## Search among crystals with the spinel structure for a target refractive index

The question is which of 10 crystals with the spinel structure has a refractive index equal to 1.88 to within 0.03. Candidates are calculated one after another with PBEsol, using VASP 6.6.1.

For each candidate, the minimum direct gap from earlier calculations is as follows.

| candidate | minimum direct gap (eV) |
|---|---|
| Ge2SiN4 | 1.650 |
| Y2MgS4 | 1.685 |
| ZnGa2O4 | 2.677 |
| Rb2MoO4 | 4.602 |
| CdAl2O4 | 2.740 |
| Li2MoO4 | 3.958 |
| Na2MoO4 | 4.448 |
| MgSc2S4 | 1.454 |
| K2MoO4 | 4.616 |
| ZnAl2O4 | 3.967 |

The choice is guided by earlier results for crystals with the spinel structure: in these, the refractive index is mostly lower where the minimum direct gap is larger.

The first candidate is Na2MoO4. Its refractive index is 1.71. The value is too low. Li2MoO4, with its smaller minimum direct gap of 3.958 eV, is calculated next and yields 1.88. This is the crystal that was looked for. No further candidates are examined.